**Which biaxial strain in the (110) plane brings the mean nearest-neighbour distance of HfNbPb2O6 (P4/mmm) to its target value**

The question for this part of the work was at what biaxial strain in the (110) plane the mean nearest-neighbour distance of HfNbPb2O6 (P4/mmm) comes to 2.191 Å, within 0.002 Å. We answered it with PET-OMAD-S calculations in UPET. The calculations could only be carried out at -1.2, 0, +1.2 and +2.4 %, so the answer has to be read from these settings.

We began at +1.2 % and obtained 2.199 Å.

The value obtained so far was too high, and since stretching a crystal usually moves its atoms apart, the search moved to -1.2 %, which gave 2.173 Å.

Following a straight line through the previous two results, we expected to meet the target at about +0.5 %. The closest available setting, 0 %, gave 2.191 Å.

This lies within the tolerance, so the search ended here after three runs.